Our aim was to find a candidate among 10 point defects in crystals that contain titanium with a defect formation energy within 0.30 eV of 1.32 eV. The calculations were done one crystal at a time in SevenNet 0.13.0 with SevenNet-l3i5. The table below lists the outward shift of the neighbours of each candidate, taken from earlier calculations.

```json
[
  {"candidate": "HfTi3O8", "crystal structure": "P2/m", "defect": "O vacancy (site 3 of 4), cell of 23 atoms", "mean outward shift of neighbours (Å)": 0.186},
  {"candidate": "TiNb3N4", "crystal structure": "P-6m2", "defect": "Nb vacancy (site 1 of 2), cell of 31 atoms", "mean outward shift of neighbours (Å)": 0.100},
  {"candidate": "ZrTi2O", "crystal structure": "Cmmm", "defect": "Zr vacancy (4-fold site), cell of 31 atoms", "mean outward shift of neighbours (Å)": 0.059},
  {"candidate": "Sr3Ti2O7", "crystal structure": "I4/mmm", "defect": "Sr vacancy (12-fold site), cell of 23 atoms", "mean outward shift of neighbours (Å)": 0.039},
  {"candidate": "ZrTiSi4", "crystal structure": "P2/c", "defect": "Si vacancy (next to 5 Si, 1 Ti and 4 Zr), cell of 35 atoms", "mean outward shift of neighbours (Å)": 0.009},
  {"candidate": "Hf4TiN5", "crystal structure": "I4/mmm", "defect": "N vacancy (next to 6 Hf), cell of 49 atoms", "mean outward shift of neighbours (Å)": -0.022},
  {"candidate": "ZrTi3O8", "crystal structure": "Cmmm", "defect": "Ti vacancy (site 2 of 2), cell of 23 atoms", "mean outward shift of neighbours (Å)": 0.132},
  {"candidate": "PbTiO3", "crystal structure": "P4mm", "defect": "Pb vacancy, +0.5% biaxial strain in the (001) plane, cell of 29 atoms", "mean outward shift of neighbours (Å)": 0.141},
  {"candidate": "ScTiCo4", "crystal structure": "F-43m", "defect": "Co vacancy, cell of 23 atoms", "mean outward shift of neighbours (Å)": -0.033},
  {"candidate": "TiSiN2O", "crystal structure": "Cc", "defect": "Si-on-Ti antisite, cell of 40 atoms", "mean outward shift of neighbours (Å)": -0.156}
]
```

Our choice was guided by earlier results for point defects in crystals that contain titanium, where those with a larger outward shift of the neighbours mostly also have a higher defect formation energy.

The first candidate is the Si-on-Ti antisite in TiSiN2O, and its defect formation energy comes out as 0.79 eV.

The result is too low. The Co vacancy in ScTiCo4, with an outward shift of the neighbours of −0.033 Å, is a candidate with a larger outward shift of the neighbours, and it gives 1.50 eV.

That is close enough, so this is the one.